Finding the share of Sb replaced by Te that gives InSb (wurtzite) its desired lattice parameter a

Calculations with SevenNet-l3i5+D3(BJ), performed in SevenNet, are used to locate the share of Sb replaced by Te at which InSb (wurtzite) has a lattice parameter a of 4.633 Å, within 0.001 Å. Calculations are available only at the following settings: 0, 5.56, 12.5 and 25 %.

An initial run is made at 25 %, and it gives 4.649 Å. With the extreme setting of the first run giving too high a result, every remaining candidate lay on a single side of it. Of these, 5.56 % was tried next, and the calculation returned 4.628 Å.

A straight line through the previous two results meets the target at approximately 10.2 %. Running at the nearest available setting, 12.5 %, gives 4.634 Å. This meets the target within the tolerance, and three runs were needed in all.